The question is at what biaxial strain in the (110) plane the minimum direct gap of Li2S (antifluorite) equals 6.855 eV, give or take 0.020 eV. Each run is a GLLB-SC calculation in GPAW 26.7.0. Before the calculations, each structure was relaxed with PBEsol. The choice is limited to -1.5, 0, +1.5 and +3 %. Settings in between can't be run.

We start at 0 % and get 7.053 eV.

The value is above the target. To see which way the setting acts, we try +3 % and get 6.668 eV.

The last two runs, joined by a straight line, point to about +1.5 %. So the next run is at +1.5 %, the nearest setting available, and it gives 6.865 eV.

That matches 6.855 eV within the tolerance, so no more runs are needed.